Target: a density of 7.2 g/cm³ ± 0.1 g/cm³, among 11 crystals of space group Cm. Each density is calculated individually with SevenNet-l3i5+D3(BJ) in SevenNet 0.13.0.

The table below lists the known mean atomic mass for every candidate.

| candidate | mean atomic mass (u) |
|---|---|
| Bi2Sb2Te5S | 133 |
| Sb6Te6Se2S | 112 |
| Mg3Zn2CdTe6 | 90 |
| InAlN2 | 42 |
| ZrHf3N4Cl4 | 69 |
| AlIn4As4P | 82 |
| AlGa2In3Se4S2 | 74 |
| In6Te5S | 113 |
| Zn3CdHg2Se6 | 99 |
| BiSb2AsTe4S2 | 110 |
| KPH2SO3 | 19 |

In earlier results for crystals of space group Cm, the density is mostly higher where the mean atomic mass is higher. The search relies on this within these crystals.

Starting with KPH2SO3, we obtain a density of 2.2 g/cm³.

Below the target, so the search turns to a higher mean atomic mass. Bi2Sb2Te5S, at 133 u, yields 7.1 g/cm³.

With this result, the sought crystal is found and the search is complete.